For InHO2 (Pmn2_1), the thickness of a film with (100) faces giving an electron affinity of 4.879 eV (within 0.010 eV) is determined by a series of PBE runs in the unnamed code. No settings other than 6.7, 10, 13.3 and 16.7 Å were considered in the runs.

At 6.7 Å, the first run yields 5.080 eV.

The first run was made at the extreme setting and gave a value that is too high, so only settings on one side remain. The next run, at 13.3 Å, gives 4.904 eV.

The last step went the right way but not far enough, so 16.7 Å, further on, is tried next. It gives 4.879 eV.

The target is thus met within the tolerance after three runs.